The task is to find which of 9 crystals of three elements has a transverse speed of sound of 4.956 km/s, within 0.100 km/s. The transverse speed of sound is computed with MACE-MPA-0 in MACE 0.3.16, one candidate at a time. The mean nearest-neighbour distances of the candidates, known from earlier calculations, are as follows:

```json
[
  {"candidate": "Mg2Cu3O5 (R3m)", "mean nearest-neighbour distance (Å)": 1.971},
  {"candidate": "Mg4ZnO5 (I4/mmm)", "mean nearest-neighbour distance (Å)": 2.124},
  {"candidate": "Ga3InSb4 (Pmm2)", "mean nearest-neighbour distance (Å)": 2.707},
  {"candidate": "NbAlRu2 (P4/mmm)", "mean nearest-neighbour distance (Å)": 2.677},
  {"candidate": "VMoTe2 (P-3m1)", "mean nearest-neighbour distance (Å)": 2.739},
  {"candidate": "AlIn3N4 (P-43m)", "mean nearest-neighbour distance (Å)": 2.022},
  {"candidate": "BAsO4 (I-4)", "mean nearest-neighbour distance (Å)": 1.522},
  {"candidate": "ScAlO3 (R-3)", "mean nearest-neighbour distance (Å)": 1.935},
  {"candidate": "MgCd4Te5 (Imm2)", "mean nearest-neighbour distance (Å)": 2.856}
]
```

We rely on a trend seen earlier for crystals of three elements: where the mean nearest-neighbour distance is larger, the transverse speed of sound is mostly lower. This helps decide which candidate comes next.

Starting with AlIn3N4, we obtain 3.088 km/s.

Since the value is too low, the next choice is ScAlO3, whose mean nearest-neighbour distance of 1.935 Å is smaller. It yields 4.995 km/s.

That meets the requirement, and this crystal is the one the search was after. The search took two runs.